Goal: find the share of Zr replaced by Ti at which ZrC (rock salt) has a lattice parameter a of 4.477 Å (±0.020 Å). All runs used PBE in Quantum ESPRESSO. Runs are only available at 0, 33.3, 66.7 and 100 %.

Starting at 100 %: 4.333 Å. The value from the first run, at the edge of the available settings, is too low. That leaves one direction only, and 33.3 % gives 4.598 Å. A linear estimate from the last two runs points to about 64 %, so I ran the nearest setting, 66.7 %: 4.473 Å. That is close enough, so the search stops after three runs.